### NbN (I4_1md): solving for the biaxial strain in the (001) plane at a wanted mean nearest-neighbour distance

Calculations with r2SCAN in VASP were used to find the biaxial strain in the (001) plane at which the mean nearest-neighbour distance of NbN (I4_1md) is 2.1791 Å, within 0.0040 Å. The setting can only take the values -2.4, -1.2, 0, +1.2 and +2.4 %.

At 0 % the result is 2.2194 Å.

Current result: too high. Stretching a crystal usually moves its atoms apart, so the correction points one way, and -2.4 % is the next run. It gives 2.1809 Å. This meets the target within the tolerance. Total: two runs.